# Setting biaxial strain in the (11-20) plane to obtain a target mean nearest-neighbour distance for Zr2Nb3C2N3 (R3m)

For Zr2Nb3C2N3 (R3m), the biaxial strain in the (11-20) plane was sought at which the mean nearest-neighbour distance equalled 2.2351 Å to within 0.0010 Å. The runs used r2SCAN in VASP. The workflow allowed runs at -2, -1, 0, +1 and +2 % and at no other settings.

The search began at -1 %, which gave 2.2155 Å. The current value was too low, and stretching a crystal usually moves its atoms apart. Accordingly, +1 % was chosen as the next setting. Its run gave 2.2381 Å. Because the target lay between the results for -1 % and +1 %, the search continued at 0 %. This gave 2.2346 Å. The target was reached at 0 %, with 2.2346 Å, after three runs.